The task is to find the biaxial strain in the (001) plane at which Sn (I4_1/amd) has a volume per atom of 29.24 Å³, within 0.08 Å³. Calculations with r2SCAN, run in the unnamed code, provide the answer. The available runs cover 0, +1.5, +3 and +4.5 % and nothing in between.

We start at 0 % and obtain 27.57 Å³. So far the result is too low, and stretching a crystal usually gives it more volume. That points the search toward +3 %, where the value becomes 28.66 Å³.

A linear estimate based on the last two runs lands at about +4.6 %, so the next run uses +4.5 %, the nearest available setting. It gives 29.21 Å³. With the target reached within the tolerance, no further runs are needed. In total the search took three runs.